**Search for the biaxial strain in the (010) plane that gives HfSnO4 (P2_1/m) a target minimum direct gap**

The question is at which biaxial strain in the (010) plane the minimum direct gap of HfSnO4 (P2_1/m) reaches 2.64 eV, within 0.01 eV. Calculations with vdW-DF-cx in SIESTA 5.4.2 answer it. Before these calculations, all structures were relaxed with PBEsol. The set of accessible settings is limited to -1, -0.5, 0, +0.5 and +1 %.

Run 1: +1 %. Result: 2.57 eV. Run 1 used the outermost setting. The value was below the target. Settings past this end do not exist. The search therefore continues inward with 0 %. This run gives 2.68 eV. Drawing a straight line through the last two runs puts the target at about +0.36 %. The run is made at +0.5 %, as close as possible. It gives 2.62 eV. Between 0 % and +0.5 % there is no further setting. Their results enclose the target of 2.64 eV. Each result is outside the tolerance. The nearest is +0.5 %. It gives 2.62 eV. The target would be reached at about +0.33 % on a straight line.